# Screening crystals of space group C2/m that contain palladium for a required bulk modulus

We look among 9 crystals of space group C2/m that contain palladium for one with a bulk modulus of 162 GPa, to within 6 GPa. Each candidate is calculated separately with PET-OMat-S in UPET 0.3.1.

Previous calculations provide the formation energy for every candidate:

```
candidate,formation energy (eV/atom)
FeCo2Pd2,0.0242
Fe3Ni2Pd,0.0080
CuAgPd2,-0.0651
Li4NiPdAs4,-0.4807
K4NiPdAs4,-0.4430
HgPdPtTe3,-0.3548
Ni5Pd,0.0372
Na4NiPdAs4,-0.3869
FeNi4Pd2,0.0077
```

For crystals of space group C2/m that contain palladium, previous results indicate that the bulk modulus mostly rises with the formation energy: a higher formation energy tends to mean a higher bulk modulus. The choice of candidate follows this trend.

Run 1: Li4NiPdAs4, giving 47 GPa.

That is below the target, so the next candidate should have a higher formation energy: CuAgPd2, whose formation energy is -0.0651 eV/atom. It gives 137 GPa.

Too low. We move to a crystal with a higher formation energy, namely Fe3Ni2Pd (0.0080 eV/atom), which gives 157 GPa.

This crystal meets the target of 162 GPa within the tolerance, so it is the one we were looking for, found after three runs.